This part of the data set looks for a crystal among 15 crystals of four elements whose formation energy is -1.36 eV/atom, to within 0.09 eV/atom. Candidates are calculated one after the other with PBEsol in GPAW. Earlier calculations give the mean nearest-neighbour distance of each candidate, and these values are listed in the following table.

| candidate | mean nearest-neighbour distance (Å) |
|---|---|
| Na4OsSN2 (P4/mmm) | 2.31 |
| Co2Ni2Si3Ge (Pm) | 2.27 |
| Si2GeSnO8 (P-4m2) | 1.65 |
| Zr2HfTiO8 (C222) | 2.01 |
| Ag2WGeSe6 (R3) | 2.48 |
| Si2GeSnO8 (Cmmm) | 1.83 |
| TiTaNbN3 (I4mm) | 2.12 |
| Na2TlWF6 (Fm-3m) | 2.31 |
| CdHgTeS (Pmm2) | 2.62 |
| NaBiPI (R3m) | 2.92 |
| Ti2SiCN2 (P3m1) | 2.02 |
| ZnIn2GeO6 (P-6m2) | 1.96 |
| CaTa2SnO7 (Imma) | 2.06 |
| Hf4TeSe2S5 (Cm) | 2.58 |
| KYSi2O6 (I-42m) | 1.93 |

In earlier results for crystals of four elements, a higher formation energy mostly appears together with a larger mean nearest-neighbour distance, and the search used this relation to decide which candidates to calculate. The search starts with CaTa2SnO7, whose formation energy comes out at -2.67 eV/atom. Being below the target, this calls for a larger mean nearest-neighbour distance. The next candidate is therefore Ag2WGeSe6, whose mean nearest-neighbour distance of 2.48 Å leads to -0.13 eV/atom. A linear estimate from the last two results suggests a mean nearest-neighbour distance of about 2.28 Å. Among the crystals not yet calculated, Co2Ni2Si3Ge is the closest, at 2.27 Å, and its result is -0.54 eV/atom. To bring the value down, the search turns to TiTaNbN3, which has a smaller mean nearest-neighbour distance of 2.12 Å. Its result is -1.40 eV/atom. With this the search ended, since this crystal meets the target of -1.36 eV/atom, after four runs in total.